# Search for the shear strain between [0001] and [11-20] that gives PtRh (R-3m) a target mean nearest-neighbour distance

At which shear strain between [0001] and [11-20] does PtRh (R-3m) have a mean nearest-neighbour distance of 2.7015 Å? A deviation of up to 0.0020 Å is accepted. The search uses PBEsol calculations run in GPAW 26.7.0. No runs can be made at settings other than 0, +1.12, +2.25 and +3.38 %.

A first run at 0 % gives 2.7254 Å.

The first run used a setting at one end of the range. Its result was too high. Only settings on one side now remain. The next run uses +1.12 %. It gives 2.7129 Å.

Drawing a straight line through the last two runs puts the target at about +2.1 %. The run is made at +2.25 %, as close as possible. It gives 2.7003 Å.

This matches the target of 2.7015 Å closely enough. The search ends.